A target minimum direct gap among crystals of four elements

A minimum direct gap of 4.34 eV, within 0.10 eV, is the target for a search among 9 crystals of four elements. Each candidate is calculated in turn with r2SCAN in VASP 6.6.1. The table below lists the volume per atom of each candidate, taken from earlier calculations.

| candidate | volume per atom (Å³) |
|---|---|
| AlInCu2O4 (P2/m) | 11.77 |
| ZrAl2PbO6 (P4/mmm) | 10.17 |
| Li2MgGeSe4 (I-42m) | 23.98 |
| LaYH6O6 (P-6) | 9.35 |
| In4SbAsP2 (P-42m) | 28.64 |
| Ca2MgWO6 (Fm-3m) | 11.84 |
| Sr2HfSnO6 (P4/mmm) | 13.65 |
| Zn3GaInO6 (R3m) | 12.18 |
| SrCaTi2O6 (Fm-3m) | 11.74 |

The choice is guided by earlier results for crystals of four elements, in which a larger volume per atom mostly came with a smaller minimum direct gap.

1. Calculation of the first candidate, Ca2MgWO6, yields 3.26 eV.
2. As the last value lies below the target, LaYH6O6, with a smaller volume per atom of 9.35 Å³, follows. It yields 4.28 eV.

This is the crystal that was looked for. The search is concluded after two runs.